The task in this entry is to find, among 9 crystals of space group R-3m, one whose band gap is 3.082 eV within 0.200 eV. Each candidate is calculated separately with MN12-SX in VASP 6.6.1. Before these calculations I relaxed the crystal structures with a different method, r2SCAN.

Each candidate's mean atomic mass is given below. These values are known before the search starts.

```
candidate   mean atomic mass (u)
LaAgO2                      69.7
AlAgO2                      41.7
Ta2WB6                      67.8
KN3                         20.3
Sc2GaIn2N5                  45.9
YSc2In2N5                   47.8
CdCN2                       38.1
GaAgO2                      52.4
Zr2Hf2C3N                   73.7
```

For crystals of space group R-3m, earlier results show that a smaller band gap mostly comes with a higher mean atomic mass. This guides my choice among the candidates.

1. Beginning with CdCN2, I get 3.292 eV.
2. That is too high, so I turn to a crystal with a higher mean atomic mass: AlAgO2, whose mean atomic mass is 41.7 u. It gives 2.974 eV.

This crystal fits 3.082 eV, and it ends the search after two runs.